The aim is to find the biaxial strain in the (001) plane that brings the density of Cs2SnCl6 (Fm-3m) to 3.39 g/cm³, within 0.01 g/cm³. Each run is an r2SCAN calculation in VASP. For reference, the available settings are -1.2, 0, +1.2 and +2.4 %, and no others.

We begin at 0 %, which gives 3.47 g/cm³.

A value that is too high calls for a change of setting, and stretching a crystal usually lowers its density. The next choice is +2.4 %, with a result of 3.39 g/cm³. This falls within the tolerance, so the search is complete.